ZnSe (zinc blende): which strain along [111] under uniaxial stress gives a longitudinal speed of sound of 4.44 km/s, to within 0.01 km/s? Calculations with PBEsol in Quantum ESPRESSO should answer this. We are restricted to -2, -1, 0, +1 and +2 %. Any other setting cannot be run.

First run at 0 %: 4.41 km/s. The value is too low, but a single run gives no direction. Tried −2 % next and got 4.44 km/s. Inside the tolerance, so search finished. Total: two runs.